The question was which biaxial strain in the (001) plane brings the volume per atom of ZrHfO4 (P-4m2) to 10.46 Å³, give or take 0.02 Å³. I answered it with PBEsol runs in VASP 6.6.1. We can only run it at -3, -2, -1 and 0 %.

At 0 %, the result was 10.94 Å³. So far the value is too high. Since stretching a crystal usually gives it more volume, the next setting should be −1 %. It gives 10.77 Å³. From the last two runs, a linear estimate gives roughly −2.8 %. So I ran −3 %, the nearest setting. That gave 10.46 Å³. This lies within the tolerance of the target. The search took three runs.